Among 15 crystals of three elements, a crystal with a formation energy of -1.73 eV/atom, within 0.08 eV/atom, was sought. Candidates were calculated one after another with PBEsol in VASP 6.6.1. The following table gives the mean nearest-neighbour distance of the candidates, as found in earlier calculations.

| candidate | structure | mean nearest-neighbour distance (Å) |
|---|---|---|
| ZrAl2Cu | P4/nmm | 2.705 |
| CdSiO3 | R32 | 1.895 |
| GaFeO3 | cubic perovskite | 1.992 |
| Si7GeSn2 | Imm2 | 2.421 |
| LiCu2Sb2 | I4/mmm | 2.716 |
| InSiP | R3m | 2.417 |
| MgSnO2 | P3m1 | 2.067 |
| Co2NiRu | P3m1 | 2.444 |
| MnMo2Si | Heusler | 2.598 |
| GaFeCo2 | Heusler | 2.440 |
| Co7Au2Sn3 | P3m1 | 2.514 |
| CsRe2P2 | I4/mmm | 2.648 |
| Ga8As5P3 | P2 | 2.392 |
| Ni3Ag3Bi2 | Pm | 2.613 |
| TiNbNi4 | F-43m | 2.487 |

The choice of candidates followed earlier results for crystals of three elements, in which a larger mean nearest-neighbour distance mostly came with a higher formation energy.

ZrAl2Cu was calculated first and gave -0.34 eV/atom.

Since the value was above the target, the search moved to a smaller mean nearest-neighbour distance with MgSnO2, at 2.067 Å, which gave -1.78 eV/atom.

With this result, the crystal that had been sought was found after two runs.